Among 9 crystals that contain boron, a crystal with a density of 2.315 g/cm³, within 0.100 g/cm³, is sought. Candidates are calculated one after another with PBE+D3(BJ), using VASP. The mean atomic mass is already known for each candidate and is listed in the following table.

| candidate | structure | mean atomic mass (u) |
|---|---|---|
| Al2GaB3N6 | Cm | 20.01 |
| Al2B2Sb3P | P-6m2 | 58.98 |
| AlB2As3 | P3m1 | 45.56 |
| GaB7P4N4 | Pmm2 | 20.33 |
| InB2As3 | P-6m2 | 60.20 |
| BPS4 | I222 | 28.34 |
| AlB4N5 | Fmm2 | 14.03 |
| InB5N6 | P-6m2 | 21.08 |
| InB5Sb3N3 | C2 | 48.01 |

The choice of the next candidate is guided by earlier results for crystals that contain boron, in which a higher mean atomic mass is mostly accompanied by a higher density.

1. The first crystal taken up is InB5Sb3N3, and its density is found to be 4.276 g/cm³.
2. As the value is too high, a candidate with a lower mean atomic mass is selected, namely Al2GaB3N6, with 20.01 u. Its result is 3.738 g/cm³.
3. To bring the result down, a candidate with a lower mean atomic mass is needed. The next calculation is for AlB4N5, with a mean atomic mass of 14.03 u, and gives 2.321 g/cm³.

The crystal thus meets the target of 2.315 g/cm³, and the search concludes.